We search 11 crystals that contain iridium for a maximum zone-centre phonon frequency without LO shift of 162.7 cm⁻¹ within 8.0 cm⁻¹, running MACE-MPA-0 in MACE on one candidate after another.

Earlier calculations supply the mean nearest-neighbour distance for every candidate. The table collects these values.

\begin{tabular}{lrr}
\hline
candidate & structure & mean nearest-neighbour distance (Å) \\
\hline
MnCoIrGe & F-43m & 2.58 \\
Al2Ir & P-62m & 2.58 \\
CoIrAsP & Pmm2 & 2.38 \\
Al8CuPtIr2 & C222 & 2.58 \\
NiIrRu2 & P3m1 & 2.60 \\
Al8Cu2PtIr & C222 & 2.57 \\
Ir8Si7Ge & R3 & 2.48 \\
Al2Ir & I4\_1/amd & 2.60 \\
Pt4Ir & I4/m & 2.77 \\
Ir3SiO8 & Immm & 1.88 \\
Ir2Sb & antifluorite & 2.61 \\
\hline
\end{tabular}

Earlier results for crystals that contain iridium show that a larger mean nearest-neighbour distance mostly goes with a lower maximum zone-centre phonon frequency without LO shift. This guides the choice of the next candidate. The first calculation, for Al2Ir (P-62m), returns a maximum zone-centre phonon frequency without LO shift of 398.6 cm⁻¹. Above target. Next comes Pt4Ir, with a larger mean nearest-neighbour distance (2.77 Å), and the result is 160.5 cm⁻¹. This crystal fits the target of 162.7 cm⁻¹, and the search stops here.